# Looking through crystals of space group P2/m for a suitable minimum direct gap

Using VASP 6.6.1 with PBEsol, the minimum direct gap is calculated for one candidate at a time, to find which of 8 crystals of space group P2/m has a value of 1.4 eV, within 0.1 eV.

The table below lists the mean nearest-neighbour distance of each candidate, taken from earlier calculations.

\begin{tabular}{lr}
\hline
candidate & mean nearest-neighbour distance (Å) \\
\hline
MgAlSe2I & 2.5929 \\
Si3SnO8 & 1.8119 \\
BaCaMg4Sb4 & 2.9495 \\
MgGaSe2I & 2.6152 \\
MgInSe2I & 2.6819 \\
HfSiSn2O8 & 1.9468 \\
YAl2GaN4 & 2.0886 \\
Si2GeSnO8 & 1.8241 \\
\hline
\end{tabular}

For crystals of space group P2/m, previous calculations suggest that a larger mean nearest-neighbour distance usually goes together with a smaller value of the minimum direct gap. The search made use of this trend.

The first calculation is for BaCaMg4Sb4 and gives 0.8 eV. Since the result is below the target, a crystal with a smaller mean nearest-neighbour distance is chosen next. This is MgGaSe2I, whose mean nearest-neighbour distance is 2.6152 Å, and it gives 0.6 eV. The result for MgGaSe2I does not follow the rule of thumb and lies further from the target. This means that other things besides the mean nearest-neighbour distance play a part, and the search goes on. Since the result is below the target, a crystal with a smaller mean nearest-neighbour distance is chosen next. This is YAl2GaN4, whose mean nearest-neighbour distance is 2.0886 Å, and it gives 1.4 eV. This matches the target of 1.4 eV within the tolerance, so the search among the crystals ends here.